SrZrNi4P4 (C2/m): finding the biaxial strain in the (100) plane that gives the wanted volume per atom

The question here is which biaxial strain in the (100) plane gives SrZrNi4P4 (C2/m) a volume per atom of 14.056 Å³, within 0.010 Å³. I calculated it with PET-OMat-S in UPET 0.3.1. Runs are possible at -1.5, -1, -0.5 and 0 % and at no other settings.

Starting at 0 %, I get 14.137 Å³. The result so far is too high. Since stretching a crystal usually gives it more volume, I moved to -0.5 %, which gives 14.056 Å³. This meets the target of 14.056 Å³ within the tolerance, and I stopped after two runs.